For a set of 10 crystals that contain nitrogen, a candidate with a shear modulus of 72.3 GPa, within 5.0 GPa, was sought. The calculations were performed with UPET and PET-OMat-S, one candidate at a time.

Earlier calculations provide the formation energy for every candidate. These values are given below.

| candidate | structure | formation energy (eV/atom) |
|---|---|---|
| TaWN | R3m | -0.4275 |
| AlGa2In3N6 | P31m | -0.3125 |
| Pt2NCl | P-4m2 | 0.2951 |
| Sc4InN5 | I4/mmm | -1.5011 |
| YScAlN3 | Cmmm | -1.4345 |
| Ti6CN5 | C2/m | -1.6484 |
| Hf2CN | P4/mmm | -1.4699 |
| Zr4CN3 | Pm-3m | -1.6245 |
| Hf3Ti2NbN6 | Amm2 | -1.6131 |
| YNbSN2 | P-6m2 | -1.3663 |

Earlier results for crystals that contain nitrogen show that those with a higher formation energy mostly have a lower shear modulus. This trend was used to guide the choice of candidates.

Initially, Zr4CN3 was calculated, and its shear modulus was found to be 149.1 GPa. This result is too high, so a crystal with a higher formation energy was chosen next: AlGa2In3N6, whose formation energy is -0.3125 eV/atom. It gave 77.0 GPa. Since this result lies within the tolerance, the search was concluded with this crystal.